**Finding the thickness of a film with (10-10) faces at which CrTe (NiAs type) reaches a target mean nearest-neighbour distance**

In this protocol the thickness of a film with (10-10) faces is varied until the mean nearest-neighbour distance of CrTe (NiAs type), calculated with PBE in GPAW, matches 2.8047 Å within 0.0010 Å. Only the settings 3.6, 7.2, 10.7 and 14.3 Å are admissible in the runs, which means that the search proceeds over these values alone.

At 14.3 Å, the starting point of the search, the result is 2.8301 Å. With the first run placed at the outermost setting and its result above the target, every remaining candidate lies on one side. The next step is 10.7 Å, and it gives 2.8280 Å.

Moving on in the same direction, as the last step did not go far enough, we calculate at 7.2 Å and obtain 2.8160 Å. The last step went in the right direction but not far enough, so we continue further to 3.6 Å, which gives 2.8047 Å. That is close enough to the target, so the search stops at this point, having taken four runs.